# Finding the biaxial strain in the (11-20) plane that gives Al2BiP (R3m) a chosen mean nearest-neighbour distance

At which biaxial strain in the (11-20) plane does the mean nearest-neighbour distance of Al2BiP (R3m) reach 2.4825 Å, within 0.0020 Å? Calculations with PET-OMat-S in UPET 0.3.1 answer this. The possible settings are -0.75, 0, +0.75 and +1.5 %. Values between them were not calculated.

A first calculation at 0 % yields 2.4880 Å. So far the value was too high. The search moved to -0.75 % because stretching a crystal usually moves its atoms apart. This run gave 2.4762 Å. Neither -0.75 % nor 0 % gives a result within the tolerance, although the target of 2.4825 Å lies between them. They are neighbouring settings. The closer value, 2.4880 Å, belongs to 0 %. A straight line between the two results reaches the target at about -0.35 %.